I search 10 crystals of three elements for a shear modulus of 94.34 GPa, allowing 4.00 GPa. One candidate at a time, I compute the shear modulus with PET-MAD-S 1.6 in UPET. For each candidate I already know the volume per atom from earlier calculations:

```
candidate,volume per atom (Å³)
Cu3Ag3Sn2 (Pmm2),16.54
Al2TeC (R3m),19.23
Al3Ga3Cd2 (P-4m2),18.16
Zr2RuB (P6_3/mmc),16.58
LiBC5 (Amm2),8.81
HfTi2C3 (C2/m),10.99
In2AsP (P3m1),27.03
Ir3Te2Se4 (Cm),21.15
La3PbC (Pm-3m),28.16
Lu2InN3 (I4/mmm),12.95
```

Among crystals of three elements, a larger volume per atom has mostly gone with a lower shear modulus in earlier results, and this guides my choice. I start with Ir3Te2Se4, whose shear modulus comes out as 49.84 GPa. To bring the value up I need a smaller volume per atom, so I calculate Cu3Ag3Sn2 (16.54 Å³) and find 27.36 GPa. With Cu3Ag3Sn2 I went further from the target, contrary to the rule of thumb. The volume per atom alone does not decide the matter, and I go on. Since that falls short, I pick LiBC5, with the smaller volume per atom of 8.81 Å³. Its result is 94.40 GPa. That matches the target of 94.34 GPa within the tolerance, so I stop here.